r2SCAN calculations in VASP are used to find at which biaxial strain in the (001) plane the minimum direct gap of MgHg3Ge2Se8 (C2) equals 0.76 eV, within 0.01 eV. The crystal structures had been relaxed with PBE before these calculations. The accessible settings are limited to -0.8, 0, +0.8 and +1.6 %, and no intermediate values can be run.

The search starts at 0 %, which gives 0.83 eV. Too high so far. With only one run the direction is unknown, so -0.8 % is tried next and gives 0.85 eV.

This moved away from the target, so +0.8 %, on the other side, is tried next and gives 0.80 eV. Using a straight line through the last two runs, the estimate is about +2.08 %. The nearest setting, +1.6 %, yields 0.76 eV. The target of 0.76 eV is met at +1.6 %, with 0.76 eV, after four runs.

In order of execution, the runs discussed so far are summarized below.

| strain (%) | minimum direct gap (eV) |
|---|---|
| 0 | 0.83 |
| -0.8 | 0.85 |
| 0.8 | 0.80 |
| 1.6 | 0.76 |